Among 11 crystals of space group Fmm2 that contain selenium, the aim was a Debye temperature of 241.8 K to within 3.0 K. Each candidate was calculated in turn with PET-OMat-S in UPET 0.3.1.

From earlier calculations, the candidates had the following values of volume per atom:

| candidate | volume per atom (Å³) |
|---|---|
| Li2Ga2TeSe3 | 25.26 |
| Na3SbSe2S2 | 25.83 |
| Zn2Cd2Se3S | 25.68 |
| Rb2Pt3Se2S2 | 27.80 |
| Mg2Zn2TeSe3 | 26.85 |
| Zn2Cd2SeS3 | 23.88 |
| Li2Ga2Te3Se | 28.58 |
| MgZnCd2Se2S2 | 25.58 |
| MnCu2SnSe2S2 | 22.28 |
| ZnIn2Te2Se2 | 32.01 |
| GaAgHg2Se2S2 | 26.31 |

We relied on a trend seen earlier for crystals of space group Fmm2 that contain selenium, where those with a larger volume per atom mostly had a lower Debye temperature.

We started with Li2Ga2Te3Se, which gave 200.4 K.

Too low: the next choice was Mg2Zn2TeSe3, whose volume per atom was smaller at 26.85 Å³. The result was 241.4 K.

This was the crystal being looked for, and the search ended there.